This search seeks the biaxial strain in the (110) plane for which Al2Ga3InP6 (P-4m2) has a density of 3.826 g/cm³, with a tolerance of 0.006 g/cm³. Each run is a PBEsol calculation performed in VASP. Within this study, a crystal can be evaluated at -3, -2, -1 and 0 % only.

The search begins at 0 %, where the result is 3.707 g/cm³.
The result up to this point is too low. Given that stretching a crystal usually lowers its density, the setting -2 % is examined next. It gives 3.786 g/cm³.
A linear estimate from the two latest runs gives approximately -3.0 %. The nearest available setting is -3 %, where the result is 3.829 g/cm³.
This agrees with the target of 3.826 g/cm³ within the tolerance, and the search ends after three runs.

The table that follows lists each of the runs described above, ordered as they were performed.

\begin{tabular}{lr}
\hline
strain (\%) & density (g/cm³) \\
\hline
0 & 3.707 \\
-2 & 3.786 \\
-3 & 3.829 \\
\hline
\end{tabular}